Among 12 crystals of three elements, the search is for one with a formation energy of -2.1001 eV/atom within 0.0800 eV/atom, using r2SCAN calculations in VASP 6.6.1, one candidate at a time. From earlier calculations, the mean nearest-neighbour distances of the candidates are as follows.

```
candidate  structure  mean nearest-neighbour distance (Å)
MgBeSe2         P3m1                                2.322
Zr4GeP7           Pm                                2.609
Mn4In5Ni      P4/mmm                                2.866
Na2Se2S       Cmc2_1                                2.523
CaZn3O4        I-42m                                2.010
ZrSi3O8         Cmmm                                1.755
Mg5Se2S3         R3m                                2.476
In6Sb5N         P31m                                2.551
Sn2Te3Se        R-3m                                2.874
SiGe3O8           P2                                1.821
ZrTiSe4        P-4m2                                2.621
NaBiSe2         R-3m                                2.976
```

The choice draws on earlier results for crystals of three elements: those with a larger mean nearest-neighbour distance mostly show a higher formation energy.

First in line is Sn2Te3Se, whose formation energy is -0.1869 eV/atom. With the result too high, ZrSi3O8 is chosen for its smaller mean nearest-neighbour distance of 1.755 Å. It yields -2.2729 eV/atom. A straight line through the last two results puts the target at a mean nearest-neighbour distance of about 1.848 Å. Of those left, SiGe3O8 comes nearest (1.821 Å), and it gives -2.0735 eV/atom. Here the search stops, since this crystal meets the target within the tolerance.